## Young's modulus of LiCu2Si (Heusler) as a function of pressure

Target: a Young's modulus of 215.0 GPa for LiCu2Si (Heusler), within 4.0 GPa. Setting: pressure. Method: PBEsol in Quantum ESPRESSO 7.5. The available settings are limited to 0, 5, 10, 15 and 20 GPa.

We start at 0 GPa, which gives 162.0 GPa. Run one used an extreme setting, and its value was too low. That leaves settings on one side only, and 5 GPa comes next, giving 181.1 GPa.

Drawing a straight line through the last two results puts the target near 13.9 GPa. We run the nearest available setting, 15 GPa, and get 217.1 GPa. This result is within tolerance, and the search is done.